The aim is to find which of 8 crystals of space group Cm has a band gap of 0.51 eV to within 0.10 eV. Candidates are taken one at a time and calculated with G0W0@HSE06 in VASP 6.6.1. Before these calculations, the structures were relaxed with a different method, r2SCAN. Below are the candidates together with their known mean atomic mass.

```
candidate    mean atomic mass (u)
ZnAg2SnSe3S                 83.60
In3SbAsP                    95.35
AlGa3Te2S4                  61.96
Al3SbAsP                    51.43
Ga3SbAsP                    72.80
B3SbAsP                     43.35
Mg2AlGa3O8                  29.48
Sc2AlInN4                   35.97
```

In crystals of space group Cm, as earlier results show, the band gap mostly decreases as the mean atomic mass becomes higher. This served as our guide in the search.

First we calculate Al3SbAsP and obtain 1.75 eV. Since the value is too high, the next choice is Ga3SbAsP, with a higher mean atomic mass of 72.80 u. Its result is 1.53 eV. To bring the value down, we take ZnAg2SnSe3S, which has a higher mean atomic mass (83.60 u). This gives 0.97 eV. A linear estimate from the last two results gives a mean atomic mass of about 92.47 u. The closest remaining candidate is In3SbAsP, at 95.35 u. It gives 0.49 eV. This crystal therefore meets the requirement, which completes the search after four runs.